Finding the biaxial strain in the (100) plane that gives BaSrHfTiO6 (Pmmm) a chosen mean nearest-neighbour distance

We want to find the biaxial strain in the (100) plane at which BaSrHfTiO6 (Pmmm) has a mean nearest-neighbour distance of 2.164 Å, give or take 0.002 Å. To find it, we run PET-OMAD-S calculations in UPET. The available settings are limited to -2, -1, 0, +1 and +2 %.

The first calculation is done at 0 %. It comes out at 2.153 Å. Our current value is too low, and stretching a crystal usually moves its atoms apart. The search therefore moves to +1 %, which gives 2.164 Å. This lies within the tolerance around the target of 2.164 Å, and the search stops after two runs.